## How the mean nearest-neighbour distance of HfNiSi (half-Heusler) depends on biaxial strain in the (001) plane: status of the search

This part concerns HfNiSi (half-Heusler). Using PBEsol calculations in GPAW, I search for the biaxial strain in the (001) plane at which its mean nearest-neighbour distance is 2.50 Å, give or take 0.01 Å. I have set up calculations at -3, -1.5, 0, +1.5 and +3 % only. Settings between these values are not possible.

I started at 0 %, which gives 2.48 Å. The value so far was too low. Since stretching a crystal usually moves its atoms apart, I moved to +3 %, on the side this points to, and obtained 2.52 Å.

The linear estimate from the last two runs is about +1.5 %. At +1.5 %, the nearest setting I can use, the result is 2.50 Å. This meets the target within the tolerance, so I concluded the search after three runs.